Among 14 crystals of space group Cm that contain sulfur, the task is to find one with a density of 6.91 g/cm³, within 0.10 g/cm³. The density is calculated with rev-vdW-DF2 in CP2K 2026.2, one candidate at a time.

Each candidate's mean atomic mass is already available and is shown in the table below.

| candidate | mean atomic mass (u) |
|---|---|
| HfSeS | 96.5 |
| Ti4Te5S3 | 77.1 |
| Hf4Te5S3 | 120.7 |
| Zr4Te5S3 | 91.6 |
| HfSnSeS3 | 78.7 |
| W2SeS3 | 90.5 |
| PtSeS | 102.0 |
| ScNb2InSe4S4 | 65.8 |
| Ti2W2SeS7 | 63.9 |
| WMoTe2S2 | 99.9 |
| Ge5Se7S3 | 67.5 |
| Se3S5 | 49.7 |
| CdHgS2 | 94.3 |
| TaNbSe2S2 | 82.7 |

Earlier results for crystals of space group Cm that contain sulfur show that those with a higher mean atomic mass mostly have a higher density. This guides the choice of candidates.

A first calculation for CdHgS2 gives a density of 5.93 g/cm³.

Since the value is too low, the next choice is PtSeS, with a higher mean atomic mass of 102.0 u. The result is 8.44 g/cm³.

A linear estimate from the last two results places the target near a mean atomic mass of 97.3 u. The closest remaining candidate is HfSeS (96.5 u), which gives 6.87 g/cm³.

With this result, the search for a crystal near 6.91 g/cm³ is complete.